We ask at which thickness of a film with (001) faces the band gap of MgTa2O6 (P4_2/mnm) reaches 2.72 eV, within 0.01 eV. We answer this with PBEsol calculations in Quantum ESPRESSO. Calculations are available only at 4.6, 9.2, 13.8 and 18.4 Å.

The first run, at 9.2 Å, gives 2.64 eV. This is below the target. We probe a second setting, 18.4 Å, to find the trend. The result is 2.72 eV. With this result inside the tolerance, the search stops.